The task for MoGe2 (Pnma) is to find the biaxial strain in the (001) plane that brings its volume per atom to 14.9 Å³, within 0.1 Å³, using PBEsol calculations in GPAW. Only -3, -1.5, 0, +1.5 and +3 % are available as settings for the runs.

The search starts at 0 %, which gives 15.5 Å³.

Because stretching a crystal usually gives it more volume, a value that is too high means stepping toward −3 %. Result: 14.8 Å³.

That is within tolerance, so the search stops here.

For the record, interpolating between the runs puts exactly 14.9 Å³ near −2.57 %.